For InBSb2 (P3m1), the mean nearest-neighbour distance is to be brought to 2.361 Å, within 0.003 Å, by choice of pressure. Each run is a calculation with PBEsol in the unnamed code. Only the following settings are available for calculation: 0, 1.5, 3 and 6 GPa.

At 1.5 GPa, the first run yields 2.409 Å.

The current result is too high. It is known that pressure usually brings the atoms closer together. The search therefore moves to 6 GPa, which yields 2.360 Å.

The result lies within the tolerance, and the search stops here, after two runs.

Interpolation between the runs gives about 5.91 GPa for exactly 2.361 Å.